Which share of Os replaced by Ru gives AlOs (CsCl type) a Young's modulus of 292 GPa, to within 2 GPa? This is determined by calculations with PET-OMAD-S in UPET. The choice of setting is restricted to 0, 25, 50, 75 and 100 %.

The first run, at 100 %, gives 256 GPa.

Too low at the extreme setting, so the next run moves inward. At 50 % the result is 271 GPa.

The last step went in the right direction but not far enough. The next run, at 25 %, goes further and gives 281 GPa.

Still short of the target in the same direction, so the next run is at 0 %. It gives 291 GPa.

This is within the tolerance, and the search ends after four runs.